# Tuning the minimum optical phonon frequency of Al3Cu2 (P-3m1) by biaxial strain in the (0001) plane

This memo records a search for the biaxial strain in the (0001) plane at which Al3Cu2 (P-3m1) reaches a minimum optical phonon frequency of 142 cm⁻¹, give or take 1 cm⁻¹. All runs use r2SCAN in the unnamed code. I can run the calculation at -1.6, -0.8, 0, +0.8 and +1.6 % and at no other setting.

At 0 % the result is 130 cm⁻¹. This is below the target, but one run alone does not show the trend. The second run, at +0.8 %, gives 123 cm⁻¹.

From the last two runs, a linear estimate points to about -1.37 %, so I chose -1.6 % as the nearest available setting. It gives 144 cm⁻¹. The runs at -1.6 % and 0 % bracket the target. The next run, at -0.8 %, gives 137 cm⁻¹. The search ends without a match. Between the neighbouring settings -1.6 % and -0.8 % the result crosses 142 cm⁻¹, but neither run is within tolerance. I record -1.6 % as the closest, with 144 cm⁻¹, and estimate by straight-line interpolation that 142 cm⁻¹ would be reached at about -1.37 %.